### Tuning the density of states near the Fermi level of IrW (Pmma) by thickness of a film with (001) faces

At which thickness of a film with (001) faces does the density of states near the Fermi level of IrW (Pmma) come to 0.701 states/eV per atom, within 0.010 states/eV per atom? We answer this with r2SCAN calculations in VASP 6.6.1. Runs are available at 4.8, 9.6, 14.4 and 19.2 Å and at no other setting.

A first calculation at 4.8 Å gives 0.897 states/eV per atom.

With the first run at an end setting already too high, the search continues in the one direction left open. It tries 14.4 Å and obtains 0.776 states/eV per atom.

Still short of the target, we push on in the same direction to 19.2 Å, which gives 0.703 states/eV per atom.

This falls inside the tolerance, and no further run is needed.